Which strain along [010] under uniaxial stress gives YScN2 (C2/m) the wanted band gap

Target: a band gap of 0.970 eV, within 0.010 eV, for YScN2 (C2/m). Setting varied: strain along [010] under uniaxial stress. Method: HSE06 in VASP 6.6.1. Before these calculations, all structures had been relaxed with r2SCAN. The accessible settings are limited to -4.5, -3, -1.5 and 0 %.

The first run, at 0 %, gives 1.019 eV. The opening run, at an extreme setting, gave too high a value. That leaves settings on a single side. Next is -3 %, with a result of 0.880 eV. Drawing a straight line through the last two points puts the target near -1.1 %. At -1.5 %, the nearest available setting, the value is 0.969 eV. The value falls within the tolerance, and no further runs are needed.

All runs described above are listed below in the order they were made.

| strain (%) | band gap (eV) |
|---|---|
| 0 | 1.019 |
| -3 | 0.880 |
| -1.5 | 0.969 |